# SrHfO3 (R-3): setting the static permittivity by way of the biaxial strain in the (0001) plane

Here the task is to find which biaxial strain in the (0001) plane gives SrHfO3 (R-3) a static permittivity of 13.2, within 0.1, and PBEsol calculations in the unnamed plane-wave code do the work. What we have to work with is a fixed set of settings, namely -1, 0, +1 and +2 %.

First we try -1 %. That gives 12.8.

An extreme setting was tried first, and its value is too low. The search therefore moves to the remaining side, starting with +1 %, which yields 13.6.

Drawing a straight line through the last two points puts the target near 0.0 %, so we go to 0 %, the closest available setting, and get 13.2.

So we have hit the target of 13.2 within the tolerance, and it took three runs in total.